## Search over pressure for a chosen lattice parameter c of CrAl3O6 (R3)

Search over pressure for CrAl3O6 (R3): the lattice parameter c should come to 13.2236 Å within 0.0060 Å. Calculations: PBE, VASP. Runs are limited to 0, 1.5, 3 and 6 GPa.

First run at 6 GPa: 13.1295 Å. So far the result is too low. Because pressure usually shortens the lattice parameters, the search moves to 3 GPa. The result there is 13.1887 Å. Drawing a straight line through the last two results gives about 1.2 GPa. 1.5 GPa is the nearest setting and yields 13.2195 Å. That is near enough to 13.2236 Å, so the search ends after three runs.